Picking one of the crystals that contain carbon by its elastic constant C13

I was looking for one among 13 crystals that contain carbon with an elastic constant C13 of 135 GPa, to within 6 GPa. Each candidate was calculated in turn in UPET using PET-OMat-S. For each candidate, the formation energy from earlier calculations is shown in the table.

| candidate | formation energy (eV/atom) |
|---|---|
| Zr3TaC4 (R-3m) | -0.878 |
| Ta2VC3 (P-3m1) | -0.565 |
| GeSn3C2 (I-4m2) | 0.689 |
| Mn6AlCuC2 (P4/mmm) | -0.117 |
| Hf4Al2CN (P-3m1) | -0.916 |
| Na4Mg2CS2 (P4/mmm) | -0.162 |
| TaSnPbC (P3m1) | 0.706 |
| VSi2SnC2 (P3m1) | 0.238 |
| Ge3Sn2Pb2C (R3m) | 0.501 |
| Mg2Fe3Co3C2 (P4mm) | -0.050 |
| TaNbCN (P-6) | -0.697 |
| HfNbMo2C2 (P3m1) | -0.392 |
| Ta4Nb3C7 (R3m) | -0.592 |

I relied on a trend seen in earlier results for crystals that contain carbon: a higher formation energy mostly came with a lower elastic constant C13. I started with GeSn3C2, which gave 58 GPa. Since the value was too low, I went for Mg2Fe3Co3C2, with a lower formation energy of -0.050 eV/atom. It came out at 66 GPa. That was too low, so I took a crystal with a lower formation energy next: TaNbCN, with a formation energy of -0.697 eV/atom. It gave 142 GPa. A straight line through the last two results put the target at a formation energy of about -0.637 eV/atom. Of the crystals left, Ta4Nb3C7 came nearest (-0.592 eV/atom), and it gave 212 GPa. The step to Ta4Nb3C7 led away from the target, against expectation, so the formation energy did not tell the whole story. The search continued. Since the value was too high, I went for Mn6AlCuC2, with a higher formation energy of -0.117 eV/atom. It came out at 59 GPa. From a linear estimate based on the last two results, the target corresponded to a formation energy of roughly -0.353 eV/atom. The closest remaining candidate was HfNbMo2C2, at -0.392 eV/atom, which gave 138 GPa. The result was within the tolerance, so the search among the crystals ended here after six runs.